Here's the question. At what biaxial strain in the (0001) plane does the band gap of SiGe (R-3m) reach 0.274 eV, within 0.008 eV? We answer it with PBEsol calculations in GPAW. We can't pick any setting we like. We can run at -1, -0.5, 0, +0.5 and +1 %, and only there.

First run: +0.5 %. Result: 0.378 eV.

The value is too high. To see which way it moves, we need a second run. At 0 % it's 0.328 eV.

A linear estimate from the last two runs says about -0.54 %. Closest available is -0.5 %. It gives 0.274 eV.

That is inside the tolerance. We end the search after three runs.